Matching a prescribed band gap within a set of crystals that contain sodium

This section seeks, among 16 crystals that contain sodium, one whose band gap is 2.547 eV within 0.200 eV. Each candidate is calculated in turn with r2SCAN in GPAW 26.7.0. Earlier calculations give the formation energy of each candidate, as listed below.

```
candidate            formation energy (eV/atom)
Na2Se2S (Cmc2_1)                        -0.7681
Na2PdI2Br4 (I4/mmm)                     -0.9386
Na3YCl6 (R-3)                           -2.3150
NaLi3TiSe4 (P-43m)                      -1.3674
NaLaTi2O6 (Imm2)                        -3.2979
NaAlGe (P4/nmm)                         -0.2543
NaBr (rock salt)                        -1.9064
NaTaN2 (R-3m)                           -1.1072
NaCaYCu2S4 (P-42m)                      -1.2178
Na2TeO3 (P-3)                           -1.6137
NaHg (Cmcm)                             -0.2608
NaAgCl2 (P4/mmm)                        -1.3642
NaAlTe2 (I-42d)                         -0.8373
NaBiTe2 (I4_1/amd)                      -0.5946
Na2PtH6 (Fm-3m)                         -0.4352
Na3VSe4 (I-43m)                         -1.0898
```

As earlier results for crystals that contain sodium show, those with a higher formation energy tend to have a smaller band gap, which serves as a guide in choosing candidates.

With Na3VSe4 as the first candidate, the result is 0.876 eV. With the value too low, NaBr follows, having a lower formation energy of -1.9064 eV/atom. It gives 4.981 eV. A straight line through the last two results puts the target at a formation energy of about -1.4222 eV/atom. Of the candidates left, NaLi3TiSe4 comes nearest at -1.3674 eV/atom, and it gives 2.481 eV. Here the tolerance is met, and this crystal is the one that was looked for.